The task is to find, among 10 crystals that contain sulfur, a crystal whose mean nearest-neighbour distance is 2.3203 Å within 0.0300 Å. Each candidate is computed in turn with AM05 in VASP. Already available for each candidate is its mean atomic mass, as listed here.

```
candidate	mean atomic mass (u)
Zn4Te2SeS (Amm2)	78.47
LiMn2S4 (spinel)	35.01
Zn3Te2S (C222)	80.57
ScPS4 (I-4)	34.03
InTlSeS (R3m)	107.56
NaLiSO (P3m1)	19.50
Nb2CS (P6_3/mmc)	57.47
InPbS2 (P4/mmm)	96.53
Al2NiS4 (C2/m)	34.41
InAuS2 (P3m1)	93.98
```

Earlier results for crystals that contain sulfur show that those with a higher mean atomic mass mostly have a larger mean nearest-neighbour distance. This guides the choice of the next candidate. For NaLiSO, the first candidate, the result is 2.0176 Å. As the value falls short of the target, the next candidate should have a higher mean atomic mass. This is Nb2CS, at 57.47 u, which gives 2.2976 Å. This is the crystal we were looking for, so the search ends.